This search looks for the strain along [0001] under uniaxial stress that brings the elastic constant C33 of AlBSbP (P3m1) to 208.8 GPa, to within 1.0 GPa, using PBEsol in Quantum ESPRESSO. Because runs can only be performed at 0, +0.8, +1.6 and +2.4 %, the question comes down to choosing among these settings.

The search begins at 0 %, where the result is 224.8 GPa.

The search began at the edge of the range, where the result turned out too high. That narrowed the options to settings on one side only, and the following run, with +0.8 %, gives 217.1 GPa.

A straight line through the last two runs reaches the target at about +1.66 %. The nearest available setting is +1.6 %, which gives 208.8 GPa.

This is within the tolerance of the target value, so no further runs are needed.